This section finds the strain along [010] under uniaxial stress at which ZrHfCr2W2 (Imm2) has a mean nearest-neighbour distance of 2.725 Å, within 0.001 Å. The runs use SevenNet-0 in SevenNet 0.13.0. Runs are available only at -0.8, 0, +0.8 and +1.6 %.

The first run, at 0 %, gives 2.740 Å.

The value is too high. The direction is not yet known. A second run at +0.8 % gives 2.732 Å.

A linear estimate from the last two runs puts the target near +1.50 %. The closest available setting is +1.6 %, which gives 2.725 Å.

The result is close enough to the target. The search took three runs.